The question is which pressure gives B2SbAs (P-4m2) a basal-plane lattice thermal conductivity at 300 K of 349 W/(m K), within 4 W/(m K). Runs at several settings with PET-OMat-S in UPET 0.3.1 answer it. For reference, the available settings are 0, 4, 8 and 12 GPa, and no others.

The search starts at 0 GPa, with a result of 289 W/(m K).

Since the first run already used the outermost setting and fell short, only one side of the range is left to try. With 8 GPa, the value comes out at 346 W/(m K). This lies within the tolerance, so the search ends after two runs.